## Biaxial strain in the (001) plane as a control on the in-plane stress of C (diamond)

Our target is an in-plane stress of 24.7 GPa for C (diamond), within 3.0 GPa. We vary the biaxial strain in the (001) plane and calculate each setting with PBEsol in ABINIT 10.8.3. Runs are available at -2.4, -1.2, +1.2 and +2.4 % and at no other setting, so the answer must be one of these.

We begin at +1.2 %, which gives 13.4 GPa. So far the result is too low. We know that more stretching needs more tensile stress. This points us to +2.4 %, and the run there gives 25.7 GPa. This hits the target. The answer is +2.4 %, with 25.7 GPa.